For Al4Cu3Pt (P4/mmm), at which biaxial strain in the (001) plane does the mean nearest-neighbour distance come to 2.62 Å within 0.01 Å? This is settled by PBEsol calculations in GPAW. For reference, the available settings are -1.5, 0, +1.5 and +3 %, and no others.

A first calculation at 0 % comes out at 2.59 Å. Because stretching a crystal usually moves its atoms apart, and the current value is too low, +3 % is the setting to try next. It gives 2.62 Å. That is near enough to 2.62 Å. Search finished after two runs.